The density of GaAlN2 (P-4m2) as a function of biaxial strain in the (001) plane

Calculations with LDA, performed in VASP 6.6.1, are used to determine the biaxial strain in the (001) plane at which the density of GaAlN2 (P-4m2) equals 4.757 g/cm³ to within 0.005 g/cm³. Calculations are available only at the following settings: 0, +0.8, +1.6 and +2.4 %.

Starting at +1.6 %, one obtains 4.784 g/cm³.

So far the value is too high. It is known that stretching a crystal usually lowers its density. The search therefore moves to +2.4 %, and the result is 4.756 g/cm³.

The target of 4.757 g/cm³ is thereby met within the tolerance, and the search stops here.